Screening crystals of three elements by elastic constant C11

Which of 9 crystals of three elements has an elastic constant C11 of 461.3 GPa, within 20.0 GPa? The elastic constant C11 is calculated for one candidate at a time with PET-MAD-S 1.6 in UPET 0.3.1. Known mean nearest-neighbour distances from earlier calculations, one per candidate:

```
candidate         mean nearest-neighbour distance (Å)
GePb3Se4 (Pm-3m)                                3.039
CsTlBr2 (P-3m1)                                 3.444
Cu9Au2Pt (P-3m1)                                2.610
ZnPb3Se4 (R-3m)                                 2.945
Rb3SiH7 (P4/mbm)                                2.063
Zr4VC5 (R-3m)                                   2.291
YB2C2 (P4/mbm)                                  1.756
Ge2SeS (R-3m)                                   2.749
Sb3Se2S (P-3m1)                                 2.918
```

Earlier results for crystals of three elements show that those with a larger mean nearest-neighbour distance mostly have a lower elastic constant C11. This guides the choice.

The first calculation, for CsTlBr2, gives an elastic constant C11 of 18.4 GPa. To raise the value, the next choice has a smaller mean nearest-neighbour distance: Rb3SiH7, with 2.063 Å, giving 25.8 GPa. Since the value falls short of the target, we pick YB2C2, with a smaller mean nearest-neighbour distance of 1.756 Å. Its result is 451.6 GPa. That matches the target of 461.3 GPa, and the search among the crystals stops here.